**Finding the biaxial strain in the (001) plane that gives Mo (bcc) a desired volume per atom**

This section seeks the biaxial strain in the (001) plane at which Mo (bcc) attains a volume per atom of 16.077 Å³, to within 0.020 Å³, using PBE as implemented in Quantum ESPRESSO. Calculations are available only at -0.75, 0, +0.75 and +1.5 %, so the answer can be given only in terms of these settings.

At 0 %, the initial run produces 15.749 Å³.

The value obtained so far is too low, and since stretching a crystal usually gives it more volume, the next run was placed at +0.75 %, which gave 15.913 Å³.

A linear estimate based on the last two runs puts the target near +1.50 %. Since the closest setting available is +1.5 %, the run is made there, with a result of 16.074 Å³.

Since this agrees with the target of 16.077 Å³ within the tolerance, no further runs are needed.